The aim was to find the biaxial strain in the (0001) plane at which Ga3InCu4O8 (P-3m1) attained a density of 5.837 g/cm³ within 0.030 g/cm³. Calculations were performed with SevenNet-l3i5 in SevenNet. Only the settings -3, -1.5, 0, +1.5 and +3 % were available for the calculations.

The starting point was -1.5 %, with a result of 6.220 g/cm³.

Because stretching a crystal usually lowers its density and the last result was too high, the search proceeded to 0 %. This run gave 6.081 g/cm³.

A linear estimate based on the last two runs gave about +2.6 %, and the next calculation was made at the nearest setting, +3 %. It gave 5.819 g/cm³.

This met the target of 5.837 g/cm³ within the tolerance, completing the search after three runs.